Screening crystals that contain nitrogen by shear modulus

The task is to find which of 12 crystals that contain nitrogen has a shear modulus of 129.5 GPa, to within 3.0 GPa. Calculations with PBEsol in VASP give the shear modulus of one candidate at a time.

For each candidate, earlier calculations already provide the formation energy. The following table summarises these values.

| candidate | structure | formation energy (eV/atom) |
|---|---|---|
| Hf2SeN2 | P-3m1 | -1.80 |
| Ta3VN2 | P3m1 | -0.95 |
| AlIn2N3 | P3m1 | -0.42 |
| YAlGaN3 | P2_1 | -1.23 |
| AlGaIn2N4 | P-42m | -0.49 |
| GaN | NiAs type | -0.05 |
| Ti4CN2 | I4/mmm | -1.46 |
| Ti2N2O | Cc | -1.97 |
| TaNb2VN4 | Pmm2 | -1.34 |
| YN | rock salt | -1.89 |
| Ga6As5N | P31m | -0.28 |
| YMgNO | P4/mmm | -2.20 |

For crystals that contain nitrogen, earlier results link a higher formation energy to a lower shear modulus in most cases, and the search relies on this link.

For the first candidate, Ga6As5N, the calculation gives 46.1 GPa. Since the value is too low, the search moves to Ti4CN2, whose formation energy is lower at -1.46 eV/atom. Its result is 136.4 GPa. The linear estimate from the two latest results points to a formation energy near -1.37 eV/atom. The closest remaining candidate is TaNb2VN4, at -1.34 eV/atom, which yields 237.5 GPa. The result for TaNb2VN4 runs against the rule of thumb and moves away from the target. Since the formation energy is not the whole story, the search carries on. To bring the result down, the next candidate is AlIn2N3, whose formation energy of -0.42 eV/atom is higher. It gives 64.1 GPa. A linear estimate calls for a formation energy of about -0.77 eV/atom. The nearest candidate still untried is Ta3VN2, at -0.95 eV/atom, and its result is 130.4 GPa. The search therefore ends with this crystal, after five runs.